### Finding a crystal of the desired minimum optical phonon frequency among crystals of space group Pmm2

The search covered 13 crystals of space group Pmm2, and the aim was a minimum optical phonon frequency of 38.3 cm⁻¹, within 4.0 cm⁻¹. The minimum optical phonon frequency was obtained for each candidate in turn with PET-OMat-S in UPET.

Values of the bulk modulus, known for each candidate from earlier work, are given in the table below.

```
candidate    bulk modulus (GPa)
CaMgAsI                   22.81
Cr2TlBiO6                 64.09
Zr2HfNbO8                166.93
Nb3MoN4                  328.63
Mn2Co3Pt3                 87.67
TiMnZnPb                  67.82
Si5Sn3                    59.69
Ga4SbAs2N                 63.35
PtIrW2                   297.39
In4SbAsP2                 48.17
TiAlNi6                  182.33
Ga2In2Sb3As               41.71
TaWSiC                   224.14
```

Previous results had indicated that, among crystals of space group Pmm2, a higher bulk modulus usually meant a higher minimum optical phonon frequency, and candidates were chosen with this in view.

1. The first candidate was Mn2Co3Pt3, whose minimum optical phonon frequency came out at 92.9 cm⁻¹.
2. The value lay above the target. The next candidate therefore had a lower bulk modulus: Ga2In2Sb3As, with 41.71 GPa, which gave 36.9 cm⁻¹.

This crystal matched the target, and the search was complete after two runs.